Using MACE 0.3.16 with MACE-MPA-0, I went through 13 silver-doped crystals one at a time to find one with a change in volume per atom of 2.30 %, within 0.10 %.

Here is the distance to the site's neighbours for each candidate, taken from earlier calculations.

\begin{tabular}{lrrr}
\hline
candidate & crystal structure & defect & mean distance to neighbours (Å) \\
\hline
MgScGaO4 & R3m & Ag-doped, cell of 28 atoms & 2.2243 \\
Ba2LaTaCu2O8 & P4/mmm & Ag-doped, cell of 28 atoms & 2.1760 \\
In2Au & antifluorite & Ag-doped, cell of 24 atoms & 2.8992 \\
PbF2 & fluorite & Ag-doped, cell of 24 atoms & 2.6446 \\
SiGeO4 & Cmmm & Ag-doped, −2.25\% biaxial strain in the (001) plane, cell of 24 atoms & 2.0042 \\
YPtBi & half-Heusler & Ag-doped, cell of 24 atoms & 2.9188 \\
InPt3 & Cu3Au type & Ag-doped, cell of 32 atoms & 2.8590 \\
ZnGeP2 & I-42d & Ag-doped, cell of 40 atoms & 2.4503 \\
TiPt3 & Cu3Au type & Ag-doped, cell of 32 atoms & 2.8042 \\
KMgAs & P6\_3mc & Ag-doped, cell of 24 atoms & 2.6006 \\
Al2Pt & antifluorite & Ag-doped, cell of 24 atoms & 2.6696 \\
CaCdC2O6 & R-3 & Ag-doped, cell of 40 atoms & 2.4069 \\
Rh3W & P6\_3/mmc & Ag-doped, cell of 24 atoms & 2.7640 \\
\hline
\end{tabular}

Guide for the choice: in earlier results for silver-doped crystals, those with a larger distance to the site's neighbours mostly have a smaller change in volume per atom.

I started with Ag-doped MgScGaO4, which gives a change in volume per atom of 2.19 %. Too low. Going to a smaller distance to the site's neighbours, I picked Ag-doped Ba2LaTaCu2O8 (2.1760 Å), which gives 2.21 %. This crystal fits the target of 2.30 %. The search ends here.